**Reaching a target mean nearest-neighbour distance in WMoO6 (P4mm) by adjusting the biaxial strain in the (001) plane**

We seek the biaxial strain in the (001) plane at which WMoO6 (P4mm) has a mean nearest-neighbour distance of 1.862 Å, to within 0.002 Å. The answer comes from MACE-MPA-0 calculations run in MACE 0.3.16. The accessible settings are limited to -2, -1, 0, +1 and +2 %.

A first run at 0 % gives 1.850 Å. Because stretching a crystal usually moves its atoms apart, the search can respond to a value that is too low in a definite way. It continues with +1 %. That run gives 1.863 Å. This result is within the tolerance. No further run is needed. Interpolation between the calculated points gives about +0.92 % for a value of exactly 1.862 Å.